Among 10 bromine-doped crystals, I looked for one with a substitution energy of −0.41 eV, within 0.07 eV. I calculated the substitution energy with PBEsol in VASP 6.6.1, one candidate at a time.

From earlier calculations I already have the change in volume per atom of every candidate. They are listed here:

```json
[
  {"candidate": "KI", "crystal structure": "CsCl type", "defect": "Br-doped, cell of 32 atoms", "change in volume (%)": -1.114},
  {"candidate": "KNaI2", "crystal structure": "R-3m", "defect": "Br-doped, cell of 28 atoms", "change in volume (%)": -1.415},
  {"candidate": "Mg4Te2SeS", "crystal structure": "Amm2", "defect": "Br-doped, cell of 32 atoms", "change in volume (%)": 2.713},
  {"candidate": "PtTe", "crystal structure": "R-3m", "defect": "Br-doped, +1% biaxial strain in the (0001) plane, cell of 28 atoms", "change in volume (%)": -0.207},
  {"candidate": "Rb2SbCl6", "crystal structure": "Fm-3m", "defect": "Br-doped, cell of 36 atoms", "change in volume (%)": 0.893},
  {"candidate": "AgAuTe4", "crystal structure": "P2/c", "defect": "Br-doped, cell of 24 atoms", "change in volume (%)": -0.039},
  {"candidate": "Te2Se", "crystal structure": "C2", "defect": "Br-doped, cell of 24 atoms", "change in volume (%)": 0.350},
  {"candidate": "Cd2SeS", "crystal structure": "R3m", "defect": "Br-doped, +0.5% biaxial strain in the (0001) plane, cell of 28 atoms", "change in volume (%)": 1.708},
  {"candidate": "TiSn3Se4S4", "crystal structure": "Cm", "defect": "Br-doped, cell of 24 atoms", "change in volume (%)": 1.519},
  {"candidate": "ZrTiPb2O6", "crystal structure": "I4mm", "defect": "Br-doped, cell of 30 atoms", "change in volume (%)": 11.225}
]
```

For bromine-doped crystals, the earlier data suggest a pattern: the change in volume per atom and the substitution energy mostly rise together. So when I needed a higher substitution energy, I looked at candidates with a larger change in volume per atom. The search began with Br-doped Cd2SeS, which gave a substitution energy of 0.53 eV. The result was above the target, so the next run was Br-doped KI, with its smaller change in volume per atom of −1.114 %. It gave −0.37 eV. The value is close enough to −0.41 eV, so this crystal is the one I wanted, found after two runs.